The aim is to find, among 15 crystals of four elements, one whose formation energy is −1.2250 eV/atom to within 0.1000 eV/atom. Each candidate is calculated in turn with SevenNet-l3i5+D3(BJ), using SevenNet 0.13.0. Earlier calculations give the volume per atom of each candidate, listed below.

```
candidate    structure  volume per atom (Å³)
KLaZr2O6          Amm2                  14.5
NaLiTa2O6          R32                  11.4
K2TaNbO6          P4mm                  13.1
Al4GaAs4P          I-4                  22.2
Cs2SnI3Cl3         R3m                  38.4
CuSbCl2F2       Pmn2_1                  18.4
Sc2AsPO8         I-4m2                  11.2
La2In2N3F3          Pm                  16.1
Hg3Bi2S2Cl8       C2/m                  26.7
BaZrGe2O7         Imma                  12.0
ScAlCu2O4         C2/m                  11.3
Mg2CdHg2S5       I-4m2                  24.3
SrCaHf2O6         Imm2                  13.3
RbY2AgF8          P2/m                  16.1
YTaBr7Cl            P1                  32.1
```

Past results for crystals of four elements point the way: a larger volume per atom has mostly come with a higher formation energy, and the choice follows from that.

First up is Mg2CdHg2S5, with a formation energy of −0.8104 eV/atom. The result is too high, so the next volume per atom should be smaller. Al4GaAs4P has 22.2 Å³. It gives −0.4489 eV/atom. With Al4GaAs4P, the result went the wrong way despite the rule of thumb. The volume per atom is not the whole story, but we continue. Being too high, this points towards a smaller volume per atom. The candidate La2In2N3F3, with a volume per atom of 16.1 Å³, gives −1.7757 eV/atom. From a straight line through the last two results, the target lies at a volume per atom of about 18.6 Å³. The best match left is CuSbCl2F2, with 18.4 Å³, and it gives −1.2836 eV/atom. With that, the crystal we were after is found, after four runs.